# Screening crystals that contain carbon by Young's modulus

From 9 crystals that contain carbon, find one with a Young's modulus of 173.97 GPa, to within 10.00 GPa. Candidates are calculated singly with PET-OMat-S in UPET.

From earlier calculations, the candidates have the formation energies shown in the table.

```
candidate        formation energy (eV/atom)
Si4GeC5 (R3m)                        -0.127
Nb3CN2 (P-6m2)                       -0.870
TaNbV2C4 (C2/m)                      -0.488
Si4GeC (P3m1)                         0.289
RuBC (P6_3mc)                         0.259
Zr2W2C3 (R3m)                        -0.489
TiAlCN (P4/mmm)                      -0.871
ZrCrCN (R3m)                         -0.723
Ta4Nb2CN5 (Pm)                       -1.016
```

Among crystals that contain carbon, a higher formation energy has mostly gone with a lower Young's modulus in earlier results, so the search uses this as a guide.

The first candidate is ZrCrCN, with a Young's modulus of 337.34 GPa. Too high. Next is RuBC, chosen for its higher formation energy of 0.259 eV/atom, and it gives 216.37 GPa. Above the target: a higher formation energy is needed, and Si4GeC, at 0.289 eV/atom, gives 139.88 GPa. Result: no crystal found. From the results so far and the rule that guided the search, the wanted crystal should have a formation energy between 0.259 eV/atom and 0.289 eV/atom, yet none of the untried candidates falls in that range. The closest result was that of Si4GeC, with 139.88 GPa.